Among 13 crystals that contain mercury, a crystal with a maximum zone-centre phonon frequency without LO shift of 269.4 cm⁻¹ is sought, within a tolerance of 7.0 cm⁻¹. Each candidate is calculated in turn, with r2SCAN in the unnamed code.

The table below lists the volume per atom of the candidates, taken from previous calculations.

| candidate | structure | volume per atom (Å³) |
|---|---|---|
| Hg4SeS3 | Pmm2 | 26.882 |
| MgHg4Se5 | I-4m2 | 28.867 |
| Hg5Te2S3 | R3m | 29.682 |
| MgHgTe2 | I-42d | 34.604 |
| Zn3HgTe2Se2 | P3m1 | 27.224 |
| ZnHg2Te3 | Imm2 | 32.978 |
| Hg2GeSnAs4 | I-4 | 26.942 |
| Zn2Hg2SeS3 | P3m1 | 23.383 |
| Cd3Hg2Se2S3 | R3m | 26.995 |
| Hg3BN3 | P4/mmm | 14.449 |
| HgCdTe2 | Pmn2_1 | 35.376 |
| LaHg | CsCl type | 29.690 |
| CdHgSeS | Pmm2 | 27.402 |

The choice is guided by a trend seen in earlier results for crystals that contain mercury: where the volume per atom is larger, the maximum zone-centre phonon frequency without LO shift is mostly lower. The search began with Zn2Hg2SeS3. Its maximum zone-centre phonon frequency without LO shift came out as 325.6 cm⁻¹. Too high. Following the rule of thumb, Hg4SeS3 was chosen next for its larger volume per atom of 26.882 Å³, and it gave 266.7 cm⁻¹. The result matches the target of 269.4 cm⁻¹, so this is the crystal that was looked for. The search took two runs.